We determine the isotropic strain at which the band gap of Ga2O3 (corundum) reaches 3.05 eV, within 0.05 eV, using LDA calculations in the unnamed plane-wave code. Calculations are available only at -3, -2.25, -1.5, -0.75 and 0 %.

Starting at -3 %, we obtain 4.09 eV. The first run sat at the edge of the available settings and exceeded the target. The search therefore moved inward to -1.5 %, where the result was 3.55 eV.

Drawing a straight line through the last two results gives about -0.11 % for the target. At 0 %, the nearest setting available, the result is 3.04 eV. This result lies within the tolerance, which ends the search after three runs.

In order of execution, the runs are as follows.

```
strain (%)	band gap (eV)
-3	4.09
-1.5	3.55
0	3.04
```